We look for the biaxial strain in the (11-20) plane at which LaYO3 (P3m1) has a minimum optical phonon frequency of 116 cm⁻¹. A result within 1 cm⁻¹ of this counts as a match. All runs use PBE in VASP. We cannot choose any setting we like here. The only ones we can run are -3.6, -2.4, -1.2 and 0 %.

We begin at -3.6 %. This first run gives 121 cm⁻¹. A value that is too high at an extreme setting narrows the search a good deal: only the settings on one side are left. Following this, we move on to -2.4 %. The calculation gives 119 cm⁻¹. The last step went the right way but not far enough, so the next run is at 0 %, further on. It gives 113 cm⁻¹. If we draw a straight line through the last two results, it meets the target at roughly -1.2 %. We take the closest available setting, -1.2 %, and get 116 cm⁻¹. This is within the tolerance, so we stop. In total the search needed four runs.